### Screening of crystals of four elements for a chosen maximum zone-centre phonon frequency without LO shift

I searched 12 crystals of four elements for a maximum zone-centre phonon frequency without LO shift of 287.7 cm⁻¹ within 20.0 cm⁻¹. The maximum zone-centre phonon frequency without LO shift of each candidate was computed individually with GFN1-xTB in tblite.

The table below lists the bulk modulus of each candidate, taken from earlier calculations.

| candidate | bulk modulus (GPa) |
|---|---|
| Al5GaP5N (Cm) | 71.0 |
| Si5Ge3SnC3 (P3m1) | 101.9 |
| Al5AsP3N (Cm) | 70.9 |
| NbW3Se2S6 (P3m1) | 60.0 |
| Al2Ga4As3P3 (Pm) | 61.9 |
| Ga4SbAsP2 (P-42m) | 63.4 |
| Al7SbAs2P4 (Cm) | 69.8 |
| AlB5As2P4 (Cm) | 133.8 |
| Al3Ga2As4N (I-4m2) | 63.2 |
| Ga5InAs3P3 (P3m1) | 65.2 |
| W2Mo2TeSe7 (P3m1) | 53.5 |
| Al2InAsP4 (P3m1) | 67.4 |

Earlier results for crystals of four elements show that those with a higher bulk modulus mostly have a higher maximum zone-centre phonon frequency without LO shift, and I used this to guide the choice. I began with Al2InAsP4, which gave 379.9 cm⁻¹. With the result too high, a lower bulk modulus was called for, and W2Mo2TeSe7 (53.5 GPa) came next, giving 305.4 cm⁻¹. Its value matches the target of 287.7 cm⁻¹ within the tolerance, so this is the crystal I was looking for.